Among 10 crystals that contain niobium, the question is which has a shear modulus of 20.8 GPa, within 0.6 GPa. To answer it, candidates are calculated in turn with rVV10 in the unnamed plane-wave code. Previous calculations provide the volume per atom of each candidate. They are listed in the table below.

```json
[
  {"candidate": "NbWMo2S8", "structure": "P-6m2", "volume per atom (Å³)": 18.9},
  {"candidate": "NbS2", "structure": "Cmcm", "volume per atom (Å³)": 20.2},
  {"candidate": "NbWS4", "structure": "P-6m2", "volume per atom (Å³)": 19.3},
  {"candidate": "NbSe2", "structure": "P6_3/mmc", "volume per atom (Å³)": 23.0},
  {"candidate": "TaNbS4", "structure": "P-3m1", "volume per atom (Å³)": 19.8},
  {"candidate": "NbTe2", "structure": "P6_3/mmc", "volume per atom (Å³)": 28.3},
  {"candidate": "NbVS4", "structure": "P-6m2", "volume per atom (Å³)": 19.1},
  {"candidate": "TaNbMo2S8", "structure": "Pm", "volume per atom (Å³)": 19.1},
  {"candidate": "Hf3NbS8", "structure": "P-3m1", "volume per atom (Å³)": 21.9},
  {"candidate": "TaNb3S8", "structure": "P-3m1", "volume per atom (Å³)": 20.0}
]
```

Earlier data on crystals that contain niobium show a tendency that helps here. Those with a larger volume per atom mostly have a lower shear modulus, and the next candidate is chosen accordingly.

The first candidate is NbTe2, with a shear modulus of 17.2 GPa.

The result falls short, and the next choice is NbSe2, whose volume per atom of 23.0 Å³ is smaller. It yields 18.6 GPa.

The value is too low. A smaller volume per atom should help, so NbS2 (20.2 Å³) is next. Its result is 20.5 GPa.

With this result the search is complete, and this is the crystal that was looked for.